# A worked example: screening crystals of space group Fd-3m that contain oxygen by lattice parameter a

We have 8 crystals of space group Fd-3m that contain oxygen, and we want to find one with a lattice parameter a of 7.5656 Å, within 0.0800 Å. The lattice parameter a is calculated with PBE in SIESTA, one candidate at a time. To guide the search, we can use the mean atomic mass, which is known for all candidates. Here it is:

```
candidate  mean atomic mass (u)
In2Ge2O7                   44.3
GeO2                       34.9
Ga2Ge2O7                   36.1
Ta2Pb2O7                   80.8
SiO2                       20.0
Y2Ge2O7                    39.6
SnO2                       50.2
Lu2Ge2O7                   55.2
```

Earlier results for crystals of space group Fd-3m that contain oxygen show that those with a higher mean atomic mass mostly have a larger lattice parameter a as well. We can use this to guide our choice among the candidates.

1. To begin, we calculate SnO2 and obtain a lattice parameter a of 9.0098 Å.
2. To bring the value down, a crystal with a lower mean atomic mass is needed. GeO2, with a mean atomic mass of 34.9 u, gives 8.0766 Å.
3. A straight line through the last two results puts the target at a mean atomic mass of about 26.5 u. Of the candidates left, SiO2 comes nearest, with 20.0 u, and it gives 7.5209 Å.

Because this result is within the tolerance, this crystal is the one we were looking for.